Matching a wanted Debye temperature within a set of crystals that contain germanium

The question was which of 12 crystals that contain germanium had a Debye temperature of 220.7 K, within 10.0 K. The Debye temperature was calculated with PET-MAD-S 1.6 in UPET 0.3.1, one candidate at a time.

Before the search, the mean atomic mass of every candidate was available. These values are listed in the table that follows.

| candidate | structure | mean atomic mass (u) |
|---|---|---|
| TiTaSi2Ge2 | F222 | 71.7 |
| Si5GeSnC5 | Cm | 32.7 |
| LuCdGe | P6_3mc | 120.0 |
| ZnCu2GeSe4 | Aem2 | 72.6 |
| GeSe | rock salt | 75.8 |
| Mg2Ge | antifluorite | 40.4 |
| Zn4SiGe3N8 | P1 | 38.7 |
| Zr2Nb2Si3Ge | Pm | 65.6 |
| TiW3Ge8 | Pm | 98.4 |
| HfAgGe | I4/mmm | 119.7 |
| GeSnTeS | P4/mmm | 87.8 |
| TaSi4Ge4C | Cm | 59.6 |

The selection was guided by earlier results for crystals that contain germanium, in which the Debye temperature was mostly lower where the mean atomic mass was higher. For Zn4SiGe3N8, the first candidate, the Debye temperature was 569.3 K. Since the result was too high, the search moved to TiW3Ge8, a crystal with a higher mean atomic mass of 98.4 u. Its value was 413.4 K. This was too high, so a crystal with a higher mean atomic mass was taken next: LuCdGe, whose mean atomic mass was 120.0 u. It gave 215.1 K. This crystal was therefore the one sought, and the search ended after three runs.